The search covers 10 crystals of space group I-4 that contain oxygen. For each candidate, VASP calculates the minimum direct gap with r2SCAN. The target is 3.742 eV, with a tolerance of 0.080 eV. The calculations start from structures that had already been relaxed with PBEsol. Each candidate's mean atomic mass is available before the search starts. The values are as follows.

| candidate | mean atomic mass (u) |
|---|---|
| HfSiSn2O8 | 47.7 |
| BaSrTiSnO6 | 48.8 |
| Zr2TiGeO8 | 35.9 |
| ZrHfGe2O8 | 45.2 |
| BaMgWMoO8 | 47.5 |
| BAsO4 | 25.0 |
| Zr2HfTiO8 | 44.7 |
| LiZnPO4 | 23.9 |
| ZrHfTi2O8 | 41.1 |
| LiLaW2O8 | 53.5 |

The choice of candidates is guided by earlier results for crystals of space group I-4 that contain oxygen. In these, the minimum direct gap is mostly smaller when the mean atomic mass is higher.

1. Candidate one is BaSrTiSnO6. It yields 3.530 eV.
2. The target is higher than this result. The next choice is BaMgWMoO8, whose mean atomic mass is lower, at 47.5 u. It gives 3.701 eV.

The sought crystal has been found. No further candidates are checked.